Searching films with (110) faces that contain carbon for a target density of states near the Fermi level

Among 10 films with (110) faces that contain carbon, we look for a density of states near the Fermi level of 0.223 states/eV per atom, within 0.009 states/eV per atom. One candidate at a time, PBEsol calculations in Quantum ESPRESSO give the density of states near the Fermi level. For each candidate, we already know the mean nearest-neighbour distance from previous calculations. The table collects these values.

```json
[
  {"candidate": "ZrNbCN(110)", "crystal structure": "P4/mmm", "film": "6.7 Å", "mean nearest-neighbour distance (Å)": 2.18},
  {"candidate": "Hf5C2N3(110)", "crystal structure": "I4/mmm", "film": "6.8 Å", "mean nearest-neighbour distance (Å)": 2.21},
  {"candidate": "HfTa2C3(110)", "crystal structure": "I4/mmm", "film": "6.7 Å", "mean nearest-neighbour distance (Å)": 2.17},
  {"candidate": "Hf2CN(110)", "crystal structure": "P4/mmm", "film": "9.1 Å", "mean nearest-neighbour distance (Å)": 2.20},
  {"candidate": "HfTaC2(110)", "crystal structure": "P4/mmm", "film": "4.5 Å", "mean nearest-neighbour distance (Å)": 2.20},
  {"candidate": "Ta2NbC3(110)", "crystal structure": "I4/mmm", "film": "8.9 Å", "mean nearest-neighbour distance (Å)": 2.12},
  {"candidate": "TiTaVC3(110)", "crystal structure": "I4mm", "film": "6.5 Å", "mean nearest-neighbour distance (Å)": 2.06},
  {"candidate": "Zr4TaC5(110)", "crystal structure": "I4/mmm", "film": "9.2 Å", "mean nearest-neighbour distance (Å)": 2.24},
  {"candidate": "TiTaC2(110)", "crystal structure": "P4/mmm", "film": "8.8 Å", "mean nearest-neighbour distance (Å)": 2.12},
  {"candidate": "ZrTaCN(110)", "crystal structure": "P4/mmm", "film": "4.5 Å", "mean nearest-neighbour distance (Å)": 2.15}
]
```

We choose candidates using a trend from earlier results for films with (110) faces that contain carbon: where the mean nearest-neighbour distance is larger, the density of states near the Fermi level is mostly lower. We start with ZrTaCN(110), which gives 0.468 states/eV per atom. Since the value is too high, we try Zr4TaC5(110), which has a larger mean nearest-neighbour distance (2.24 Å). It gives 0.200 states/eV per atom. Fitting a straight line to the last two results gives about 2.23 Å for the mean nearest-neighbour distance. The closest candidate left is Hf5C2N3(110) (2.21 Å), which yields 0.231 states/eV per atom. The search therefore ends with this crystal as the one we are looking for.